For InFeCo2 (Heusler), the aim is a mean nearest-neighbour distance of 2.514 Å, within 0.002 Å. The question is what pressure gets there, and PBEsol calculations in GPAW 26.7.0 answer it. The calculations can only be run at a fixed set of settings: 0, 3, 6 and 9 GPa.

Starting at 0 GPa, the calculation gives 2.550 Å.
It is well established that pressure usually brings the atoms closer together. Given that the current value is too high, 3 GPa is the natural next choice, and it yields 2.537 Å.
Going by a straight line through the last two runs, the target should be near 8.3 GPa. The nearest setting, 9 GPa, produces 2.514 Å.
That meets the target within the tolerance, so no further runs are needed.